**Selecting from crystals that contain silicon by minimum direct gap**

The task: find, among 13 crystals that contain silicon, a crystal whose minimum direct gap equals 1.133 eV to within 0.100 eV. LDA calculations in SIESTA handle one candidate at a time.

We start from the mean nearest-neighbour distance of the candidates, which earlier calculations provide and the following table shows.

| candidate | structure | mean nearest-neighbour distance (Å) |
|---|---|---|
| Ti4PdPt3Si4 | P-43m | 2.5043 |
| MgCu2SiS4 | I-42m | 2.2137 |
| TiSiC2 | P6_3mc | 1.9238 |
| MgSiP2 | Pna2_1 | 2.3036 |
| Li2Be2SiS | P4mm | 2.3462 |
| ScAuSi | half-Heusler | 2.6296 |
| ZrSiGe2O8 | Pmmm | 1.8651 |
| Si3Ge | Pmma | 2.3632 |
| SiO2 | rutile | 1.7597 |
| Zn2SiSnO6 | R3 | 1.8558 |
| SiGeSn2O8 | I-4 | 1.7885 |
| TiSiO4 | Pmma | 1.6712 |
| HfTi2SiO8 | Pm | 1.8774 |

We let earlier results guide the choice: for crystals that contain silicon, the minimum direct gap is mostly smaller where the mean nearest-neighbour distance is larger. A first calculation for ZrSiGe2O8 yields 1.249 eV. Too high, so we turn to a larger mean nearest-neighbour distance and pick HfTi2SiO8 (1.8774 Å). The result is 1.697 eV. With HfTi2SiO8, the value moves the wrong way, which shows that the mean nearest-neighbour distance is not the only factor. We keep searching. Since the value is too high, we choose TiSiC2, with a larger mean nearest-neighbour distance of 1.9238 Å, and obtain 1.147 eV. This meets the target 1.133 eV, so this crystal is the one we look for. The search ends after three runs.